Locating a wanted mean nearest-neighbour distance among crystals of space group R3

I ask which of 10 crystals of space group R3 has a mean nearest-neighbour distance of 2.0008 Å, within 0.0100 Å, and calculate the mean nearest-neighbour distance for one candidate at a time with CHGNet 0.3.0 in the chgnet package.

The mean atomic mass of each candidate is already known and is listed below.

\begin{tabular}{lr}
\hline
candidate & mean atomic mass (u) \\
\hline
TiAg2WO6 & 54.34 \\
Hf3Si3N8 & 52.27 \\
Na2TiWO6 & 37.37 \\
AlB5N6 & 13.76 \\
WSn3Pb3O12 & 71.24 \\
Mn2InBiO6 & 52.97 \\
Ti2FeRuO6 & 34.86 \\
Mg2CdHg3O6 & 71.57 \\
LuAl2GaO6 & 39.47 \\
Ti2FeNiO6 & 30.63 \\
\hline
\end{tabular}

The choice is guided by a trend seen earlier for crystals of space group R3. Where the mean atomic mass is higher, the mean nearest-neighbour distance is mostly larger as well.

1. A first calculation, for AlB5N6, gives a mean nearest-neighbour distance of 1.5960 Å.
2. That is too low, so I turn to a crystal with a higher mean atomic mass: TiAg2WO6, whose mean atomic mass is 54.34 u. It gives 1.9958 Å.

This run settles the question. TiAg2WO6 has a value of 1.9958 Å.